A crystal with a longitudinal speed of sound of 3.576 km/s, to within 0.040 km/s, is to be found among 11 crystals of space group I-42m. Each candidate is calculated in turn with MACE-MPA-0 in MACE 0.3.16. For each candidate, the volume per atom had already been calculated. These values are collected in the table below.

| candidate | volume per atom (Å³) |
|---|---|
| KLi2PS4 | 21.877 |
| Al2CuAgTe4 | 29.879 |
| Ba6AlGaO10 | 17.913 |
| ZnBeSn2As4 | 24.415 |
| Zn2AlCuTe4 | 29.131 |
| GaCd2AgSe4 | 28.023 |
| Mg2ZnHgTe4 | 34.050 |
| BaLi2GeSe4 | 26.320 |
| Mn2GaAgTe4 | 32.162 |
| Pd4SeO3 | 14.908 |
| Ga4GeSb2Te | 28.608 |

A trend known from earlier results for crystals of space group I-42m was used: a larger volume per atom mostly goes with a lower longitudinal speed of sound.

1. KLi2PS4 is calculated first. A longitudinal speed of sound of 4.967 km/s is obtained.
2. A crystal with a larger volume per atom is required, as the last value is too high. Mg2ZnHgTe4, whose volume per atom is 34.050 Å³, yields 3.342 km/s.
3. A straight line through the last two results puts the target at a volume per atom of about 32.297 Å³. Of the remaining candidates, Mn2GaAgTe4 comes closest with 32.162 Å³, and it gives 3.289 km/s.
4. Against expectation, Mn2GaAgTe4 gives a value further from the target. The volume per atom thus does not account for everything, and further candidates are calculated. Since the value is too low, a candidate with a smaller volume per atom is chosen. Ga4GeSb2Te (28.608 Å³) gives 3.885 km/s.
5. The straight line through the two latest results indicates a volume per atom of about 30.451 Å³. Among those left, Al2CuAgTe4, at 29.879 Å³, is nearest. It yields 3.595 km/s.

The target 3.576 km/s is thereby met, so this crystal was taken as the one looked for.